For GeSnS2 (P2_1/c), we look for the share of S replaced by Se that brings the lattice parameter c to 11.164 Å, to within 0.020 Å, using rev-vdW-DF2 calculations in VASP. The available settings are limited to 0, 12.5, 50, 87.5 and 100 %.

Run one is at 87.5 % and comes out at 11.335 Å. The value is too high so far. One run is not enough to tell which direction helps, so we try 12.5 % next, which gives 11.012 Å. A straight line through the last two runs reaches the target at about 48 %. The nearest available setting is 50 %, which gives 11.158 Å. This result is within tolerance, and the search is done.

The table that follows gathers the runs described above, listed in the order they were made.

\begin{tabular}{lr}
\hline
share replaced (\%) & c (Å) \\
\hline
87.5 & 11.335 \\
12.5 & 11.012 \\
50 & 11.158 \\
\hline
\end{tabular}